# Control of the band gap of La2GeBr2 (single layer) by the biaxial strain in its plane

The task is to find the biaxial strain in its plane at which La2GeBr2 (single layer) has a band gap of 0.53 eV, within 0.01 eV, using PBEsol in Quantum ESPRESSO. Calculations are available only at the following settings: 0, +0.8, +1.6 and +2.4 %.

The search begins at 0 %, with a result of 0.36 eV. Because the first setting lay at the limit of the range and the value came out too low, only one side is left to search. The run at +0.8 % gives 0.42 eV. A straight line through the two latest runs gives about +2.27 %. Rounded to the nearest setting, +2.4 %, the run yields 0.53 eV. The target of 0.53 eV is thus met within the tolerance, and the search stops here.